**Finding the biaxial strain in the (001) plane that gives ZrSi (Pnma) a chosen strain normal to the plane**

For ZrSi (Pnma), we look for the biaxial strain in the (001) plane at which the strain normal to the plane comes to 0.67 %, within 0.20 %. Each run is a calculation with PBEsol in the unnamed code. Calculations are available only at the following settings: -3, -1.5, +1.5 and +3 %.

Our starting point is −3 %, which gives 1.60 %.

The value so far is too high. Since a crystal that is stretched in a plane usually gets thinner across it, the next setting should lie on the side this indicates, so we try +1.5 %. It gives −0.75 %.

A linear estimate from the last two runs puts the target at about −1.2 %. The nearest setting we can use is −1.5 %, and it gives 0.77 %.

With this, the target of 0.67 % is met within the tolerance, and the search is complete.

To summarize, the table that follows gives each run in turn, in the order in which they were made.

```
strain (%)  normal strain (%)
−3                       1.60
1.5                     −0.75
−1.5                     0.77
```